We look for the strain along [100] under uniaxial stress that brings the transverse strain of AlB6Sb7 (Cm) to -0.253 %, to within 0.060 %, with PBE calculations run in VASP. No setting other than -2.4, -1.2, +1.2 and +2.4 % can be run.

The first run, at +2.4 %, gives -0.526 %. The value so far is too low. Since a crystal that is stretched in one direction usually shrinks across it, the next setting is -1.2 %, which gives 0.292 %. A straight line through the last two runs reaches the target near +1.2 %. The nearest available setting is +1.2 %, which gives -0.272 %. The result is close enough to -0.253 %, and the search ends here.